The aim was to find the share of Sb replaced by As that brings the lattice parameter b of Ga2SbP (P-4m2) to 5.758 Å, within 0.010 Å. The calculations used PET-OMAD-S in UPET. No setting other than 0, 33.3, 66.7 and 100 % is accessible to the calculations.

The starting point was 33.3 %, which gave 5.687 Å. The value was too low, but one run cannot show the direction. We therefore ran a second calculation at 100 % and obtained 5.548 Å.

The last step went the wrong way, so the next run was at 0 %, on the other side. It gave 5.753 Å. This lies within the tolerance of the target value. No further runs are needed.